At which strain along [100] under uniaxial stress does the volume per atom of Ga4InP5 (Imm2) come to 22.247 Å³, within 0.030 Å³? Calculations with PBE in VASP 6.6.1 answer the question. The data set contains runs at 0, +1.5, +3 and +4.5 % only.

The search begins at 0 %, which gives 21.876 Å³.

Because the value is too low and stretching a crystal usually gives it more volume, the search chooses +1.5 % next. That run returns 22.054 Å³.

The last two runs, joined by a straight line, point to about +3.1 %. The closest available setting, +3 %, gives 22.230 Å³.

The search stops at +3 %, where the value of 22.230 Å³ meets the target of 22.247 Å³.